Which pressure brings the minimum direct gap of Li2S (antifluorite) to a set value

The question is which pressure gives Li2S (antifluorite) a minimum direct gap of 4.371 eV, to within 0.030 eV, and it is answered by PBEsol calculations in Quantum ESPRESSO. Here the available settings are 0, 1.5, 3 and 6 GPa, and results exist for no others.

At 3 GPa, the first run gives a value of 4.545 eV.

Since the result is too high and a single point gives no direction, a second run at 1.5 GPa is needed. It yields 4.386 eV. That is the answer: 1.5 GPa, with a value of 4.386 eV, meets the target of 4.371 eV, found after two runs.